Which of these 14 crystals that contain aluminium has a mean nearest-neighbour distance of 2.456 Å, give or take 0.030 Å? We go through them one by one, computing the mean nearest-neighbour distance with LDA in CP2K.

Here is the mean atomic mass for each candidate, known before we start:

```
candidate     structure  mean atomic mass (u)
Al6AsP5           P-4m2                  32.6
ZrAl2O5            Cmcm                  28.1
AlInP2             P3m1                  50.9
AlIn3As4          P-43m                  83.9
Al4SbAsN2          P3m1                  41.6
Al4P2TeSe          Fmm2                  47.1
Al8Si2GeC3           Cm                  27.2
Al3AsP2          Pmn2_1                  36.3
GaAlSb2            R-3m                  85.1
Al2GaB3P6          P3m1                  28.5
Y6AlGaCd2S14         P3                  54.3
Al2GaP3            P3m1                  36.1
AlGaIn2N4            Pm                  47.8
AlBN2            Pmc2_1                  16.5
```

What guides the choice is a trend in earlier results for crystals that contain aluminium: where the mean atomic mass is higher, the mean nearest-neighbour distance is mostly larger too.

The first calculation is for Al2GaB3P6, and the result is 2.079 Å. Since that is too low, Y6AlGaCd2S14, with a higher mean atomic mass of 54.3 u, is next. Result: 2.470 Å. That matches the target of 2.456 Å, so this is the crystal the search was after.